# Biaxial strain in the (0001) plane needed for a given volume per atom of LiTi2BiO6 (R3)

This search looks for the biaxial strain in the (0001) plane at which LiTi2BiO6 (R3) has a volume per atom of 11.28 Å³, within 0.03 Å³. Each run uses r2SCAN in VASP. Runs are available only at -2, -1, 0, +1 and +2 %.

The search starts at -2 %. The result is 11.11 Å³. So far the result is too low. Because stretching a crystal usually gives it more volume, the search moved to 0 %. That run gave 11.44 Å³. The last two runs, joined by a straight line, point to about -1.0 %. The next run is at -1 %, the nearest setting. It gives 11.27 Å³. This is within the tolerance of the target, so the search stops.